# Finding the biaxial strain in the (0001) plane that gives WSe2 (P6_3/mmc) the wanted maximum zone-centre phonon frequency without LO shift

The target was a maximum zone-centre phonon frequency without LO shift of 295.72 cm⁻¹ for WSe2 (P6_3/mmc), with a tolerance of 0.80 cm⁻¹, and the setting to find was the biaxial strain in the (0001) plane. All runs used GFN1-xTB in tblite. I was limited to runs at 0, +1.2, +2.4 and +3.6 %, so no intermediate settings were tried.

The starting point was +2.4 %, and the run there gave 301.06 cm⁻¹. This was too high. With only one result I could not tell which way to move, so the second run was at 0 %, giving 310.77 cm⁻¹.

Drawing a straight line through the last two results put the target at roughly +3.7 %, so I ran the closest available setting, +3.6 %. It gave 295.68 cm⁻¹. That matched the target of 295.72 cm⁻¹ within the tolerance, so I stopped.

Here are all the runs described above, in the order I ran them:

<table>
<tr><th>strain (%)</th><th>max. phonon at Γ, no LO shift (cm⁻¹)</th></tr>
<tr><td>2.4</td><td>301.06</td></tr>
<tr><td>0</td><td>310.77</td></tr>
<tr><td>3.6</td><td>295.68</td></tr>
</table>